Target: a density of 5.238 g/cm³ for SrTaP2Cl (Ima2), within 0.005 g/cm³. Variable: biaxial strain in the (001) plane. Method: PBEsol in VASP. Only the following settings are available: 0, +1.2, +2.4 and +3.6 %.

The search begins at 0 %, with a result of 5.341 g/cm³. Because stretching a crystal usually lowers its density and the current value is too high, the next setting to try is +2.4 %. This yields 5.269 g/cm³.

A straight line through the last two runs reaches the target at about +3.4 %. The nearest available setting is +3.6 %. It gives 5.238 g/cm³. This meets the target: +3.6 %, with 5.238 g/cm³. It took three runs.

The following table gives each run in the order it was made.

| strain (%) | density (g/cm³) |
|---|---|
| 0 | 5.341 |
| 2.4 | 5.269 |
| 3.6 | 5.238 |